Search over pressure for AlGaSbAs (R3m). Goal: minimum direct gap = 0.457 eV within 0.010 eV. Runs: PW91, FLEUR. Geometry from a prior relaxation with PBE. Runs are available only at 0, 1, 2 and 3 GPa.

First run at 0 GPa gives 0.229 eV. Result of the first run is below the target. That run already sat at the limit of the range, so the search can only move one way. 2 GPa gives 0.387 eV.

From a linear fit to the last two runs, target near 2.9 GPa. Closest setting 3 GPa gives 0.453 eV. That meets the tolerance. No further runs needed.

Summary of all runs above, oldest first:

| pressure (GPa) | minimum direct gap (eV) |
|---|---|
| 0 | 0.229 |
| 2 | 0.387 |
| 3 | 0.453 |